# Step by step: screening nitrogen interstitials for their defect formation energy

The task is to pick, from 10 nitrogen interstitials, the one whose defect formation energy is -1.1 eV within 0.2 eV. We work through the candidates one by one, using MACE-MPA-0 in MACE.

Before we start, it helps to look at the maximum shift of a host atom of each candidate, which is known from earlier calculations.

| candidate | crystal structure | defect | max. shift of a host atom (Å) |
|---|---|---|---|
| Mo2AlC | P6_3/mmc | N interstitial, cell of 33 atoms | 0.16 |
| ZrTaC2 | R-3m | N interstitial, cell of 29 atoms | 0.30 |
| NbN | NiAs type | N interstitial, cell of 37 atoms | 0.65 |
| Zr4HfN5 | I4/m | N interstitial, cell of 31 atoms | 0.28 |
| GaAlN2 | C222 | N interstitial, −1.5% biaxial strain in the (110) plane, cell of 33 atoms | 0.66 |
| FeP | Pnma | N interstitial, cell of 33 atoms | 0.29 |
| MoN | P6_3/mmc | N interstitial, cell of 33 atoms | 0.73 |
| Al7Ni | C2/m | N interstitial, cell of 33 atoms | 0.14 |
| AlN | zinc blende | N interstitial, cell of 55 atoms | 0.60 |
| Sc3AlN4 | I4/mmm | N interstitial, cell of 33 atoms | 0.64 |

When we look at earlier results for nitrogen interstitials, a larger maximum shift of a host atom tends to go with a higher defect formation energy. That gives us a sensible way to choose.

We start with the N interstitial in NbN. The calculation gives 3.3 eV.

We are above the target, so we go to the N interstitial in Zr4HfN5, whose maximum shift of a host atom of 0.28 Å is smaller. This gives 3.3 eV.

To bring the value down toward the target, we try the N interstitial in Al7Ni, with a smaller maximum shift of a host atom of 0.14 Å. The result is -1.0 eV.

This crystal matches the target closely enough, and the search is complete.